# Selection of a crystal from crystals with the fluorite structure by its density

Using MACE-MPA-0 in MACE, we compute the density of 13 crystals with the fluorite structure one by one until a candidate reaches 5.671 g/cm³ within 0.300 g/cm³. The candidates and their known mean atomic mass are as follows.

| candidate | mean atomic mass (u) |
|---|---|
| ZrH2 | 31.08 |
| LuH2 | 59.00 |
| AuSn2 | 144.80 |
| IrSn2 | 143.21 |
| CaO2 | 24.03 |
| NbO2 | 41.63 |
| NiPt2 | 149.62 |
| SrH2 | 29.88 |
| CoGe2 | 68.06 |
| HgF2 | 79.53 |
| HfSi2 | 78.22 |
| CoMo2 | 83.61 |
| NbH2 | 31.64 |

Earlier results for crystals with the fluorite structure show that those with a higher mean atomic mass mostly have a higher density, and this guides the choice of candidates.

Our first calculation, for NbO2, gives 6.429 g/cm³.

This is too high, so we turn to a crystal with a lower mean atomic mass: ZrH2, with a mean atomic mass of 31.08 u, gives 5.545 g/cm³.

This crystal fulfils the criterion, which concludes the search.